Finding the pressure that gives Li2TaNbO6 (Fm-3m) a chosen volume per atom

The aim was to find the pressure that brings the volume per atom of Li2TaNbO6 (Fm-3m) to 11.653 Å³, within 0.030 Å³. I calculated it with r2SCAN in VASP 6.6.1. Calculations are possible at 0, 2.5, 5, 7.5 and 10 GPa only, and at no other setting.

At 7.5 GPa, the first run gives 11.762 Å³.

So far the value is too high. Since pressure lowers the volume per atom, I moved to 10 GPa, which gives 11.642 Å³.

This is within the tolerance, so I ended the search here.